Target: a mean nearest-neighbour distance of 2.675 Å for TaCoRhRu (Pmmm), within 0.001 Å. Setting varied: pressure. Method: PET-OMat-S in UPET. The data set covers 0, 2.5, 5 and 7.5 GPa and no other settings.

Run 1 is at 0 GPa. The result is 2.683 Å. Because pressure usually brings the atoms closer together, a value that is too high calls for a move to 2.5 GPa. The run with 2.5 GPa gives 2.675 Å. That is within the tolerance. In total the search took two runs.